Target: a lattice parameter a of 4.43 Å, within 0.05 Å. Candidates: 13 crystals of space group Pmm2 that contain sulfur. Each is calculated in turn with PET-OMat-S+D3(BJ) in UPET.

For every candidate the mean atomic mass is known in advance:

\begin{tabular}{lr}
\hline
candidate & mean atomic mass (u) \\
\hline
ScAgTeS & 78.12 \\
ZnCd3S4 & 66.36 \\
AlAuSeS & 83.75 \\
Zn3CdS4 & 54.60 \\
WMo3S8 & 60.68 \\
W3MoS8 & 75.33 \\
Cd4Te3S & 108.06 \\
Cd4Se3S & 89.83 \\
Cd2Hg2Te2SeS & 124.03 \\
ZnCd3SeS3 & 72.22 \\
W2Se3S & 106.11 \\
W3MoSe4S4 & 90.97 \\
Cd4Te2SeS & 101.98 \\
\hline
\end{tabular}

Earlier results for crystals of space group Pmm2 that contain sulfur suggest that a higher mean atomic mass usually comes with a larger lattice parameter a. The search uses this.

The first candidate is AlAuSeS, with a lattice parameter a of 3.90 Å.

The result falls short of the target, so a crystal with a higher mean atomic mass follows. W2Se3S, with 106.11 u, gives 3.25 Å.

W2Se3S breaks the rule of thumb by moving away from the target. The mean atomic mass is not the only factor. The search continues from here. Since the value is too low, Cd2Hg2Te2SeS is tried next for its higher mean atomic mass of 124.03 u. It gives 4.45 Å.

The result lies within the tolerance, so this is the crystal being sought.